### Determination of the biaxial strain in the (010) plane at which Al4Sb3As (Cm) attains a specified volume per atom

This entry documents a search for the biaxial strain in the (010) plane at which Al4Sb3As (Cm) attains a volume per atom of 28.20 Å³ (tolerance 0.06 Å³), using PBEsol in VASP 6.6.1. Calculations are available only at the following settings: -1.5, -0.75, 0, +0.75 and +1.5 %.

The first run, at 0 %, gives 27.62 Å³. As stretching a crystal usually gives it more volume, and the value obtained so far was too low, the search continued with +0.75 %. The result was 27.91 Å³. A linear estimate from the last two results places the target near +1.50 %. The closest setting, +1.5 %, gives 28.20 Å³. This value lies within the tolerance of the target, and the search stops after three runs.